**Which of the crystals of space group P3m1 has the required density of states near the Fermi level**

The task is to find a crystal with a density of states near the Fermi level of 0.249 states/eV per atom, within 0.010 states/eV per atom, among 15 crystals of space group P3m1. The density of states near the Fermi level of each candidate is computed separately with optB88-vdW in CP2K. The geometries used here come from an earlier relaxation with PBE.

The table lists the known mean atomic mass of every candidate.

```
candidate  mean atomic mass (u)
NbSiC2                    36.25
Ga2PN                     46.11
InAg                     111.34
NbMo2CN2                  54.14
TaNbCN                    74.97
TaSbC2                    81.68
Ge4SnC                    70.21
TaPC2                     58.99
TaSi4C5                   35.33
HfMoCN                    75.11
NbW2CN2                   83.44
Si3GeSnC3                 38.95
Si2GeC                    35.20
Ta2NbCN2                  82.47
TaBiC2                   103.49
```

The choice is guided by a trend seen in earlier results for crystals of space group P3m1: a higher mean atomic mass mostly comes with a higher density of states near the Fermi level.

For TaNbCN, the first candidate, the calculation gives 0.619 states/eV per atom.

The result exceeds the target. We therefore choose Si2GeC, whose mean atomic mass is lower (35.20 u), and obtain 0.226 states/eV per atom.

Linear estimate from the last two points: a mean atomic mass of about 37.53 u. The closest remaining candidate is NbSiC2, at 36.25 u, which gives 0.253 states/eV per atom.

The result meets the target of 0.249 states/eV per atom, so this is the crystal that was looked for.